The question addressed here is which of 11 crystals of space group I4/mmm reaches a linear thermal expansion coefficient at 300 K of 29.3 ×10⁻⁶/K, allowing a deviation of 0.2 ×10⁻⁶/K. Candidates were calculated singly with PET-OMAD-S in UPET 0.3.1.

The table below gives, for each candidate, the bulk modulus obtained in earlier calculations.

| candidate | bulk modulus (GPa) |
|---|---|
| Sc3InN4 | 195.3 |
| BaCu2Se2 | 59.6 |
| Al2Ru | 166.6 |
| V2In | 136.7 |
| Ba2HfO4 | 113.7 |
| Zr2HfC3 | 227.2 |
| V2Ga | 157.6 |
| YOs2Si2 | 158.6 |
| SrFe2P2 | 89.9 |
| V2Al | 143.6 |
| Al3Mo2 | 144.0 |

Among crystals of space group I4/mmm, a higher bulk modulus has in earlier results mostly gone together with a smaller linear thermal expansion coefficient at 300 K, and the search makes use of this.

The first candidate is Al2Ru, whose linear thermal expansion coefficient at 300 K comes out as 8.9 ×10⁻⁶/K.

The value lies below the target. SrFe2P2, whose bulk modulus is lower at 89.9 GPa, is therefore calculated next and gives 11.1 ×10⁻⁶/K.

As the result falls short of the target, the search moves to a lower bulk modulus. The next candidate, BaCu2Se2 (59.6 GPa), yields 29.4 ×10⁻⁶/K.

The result falls within the tolerance, so this crystal is the one that was looked for, and the search ends after three runs.